### LaAlO3 (cubic perovskite): biaxial strain in the (001) plane needed for a given band gap

Target: band gap of 3.23 eV for LaAlO3 (cubic perovskite), within 0.02 eV. Setting to vary: biaxial strain in the (001) plane. Calculations with LDA in the unnamed plane-wave code. The available settings are 0, +0.75, +1.5 and +2.25 %. Nothing in between can be run.

Initial setting +0.75 %. Got 3.36 eV. Over the target. A second setting is needed, 0 %. Result is 3.51 eV.

From a straight line through the last two results: about +1.40 %. Nearest setting, +1.5 %, gives 3.22 eV. The result is within the tolerance. The search is finished after three runs.